### NiCu9Pt2 (Cmmm): finding the right biaxial strain in the (001) plane for a target density

Task: tune the biaxial strain in the (001) plane until NiCu9Pt2 (Cmmm) has a density of 11.57 g/cm³, within 0.01 g/cm³. All runs are r2SCAN in the unnamed code. The available settings are limited to 0, +1.5, +3 and +4.5 %, and the answer must be sought among these.

We started at 0 % and got 11.70 g/cm³. The value so far is too high. Since stretching a crystal usually lowers its density, the next run uses +1.5 %, which gives 11.63 g/cm³. A straight line through the last two runs hits the target at about +2.8 %. The nearest available setting is +3 %, which gives 11.57 g/cm³. Close enough to 11.57 g/cm³, so we're done.